**Searching crystals that contain mercury for a given effective hole mass**

Candidates: 10 crystals that contain mercury. Target effective hole mass: 0.61 mₑ, within 0.02 mₑ. Method: r2SCAN in the unnamed code, one candidate at a time.

The band gap of every candidate is known from earlier calculations. It is listed below.

```
candidate	structure	band gap (eV)
Be3HgTe2S2	R3m	1.18
ZnHgSe2	Pna2_1	0.51
Mg4ZnHgSe2S4	Cm	2.02
Zn5HgSe2S4	P3m1	1.32
MgCd3HgSe5	Cm	0.95
Zn2HgSe3	P1	0.65
Mg2CdHg2Te5	C222_1	1.02
Mg3Zn2HgSe2S4	Cm	1.79
Zn2CdHg3Se3S3	P31m	0.53
ZnCdHg4S6	Cm	0.42
```

Earlier results for crystals that contain mercury show a trend. Those with a larger band gap mostly have a larger effective hole mass. This guides the choice.

Be3HgTe2S2 is calculated first. It gives 0.35 mₑ.

Too low. Mg4ZnHgSe2S4, with a larger band gap of 2.02 eV, comes next. It yields 0.62 mₑ.

This crystal fits the requirement. No further candidates are needed.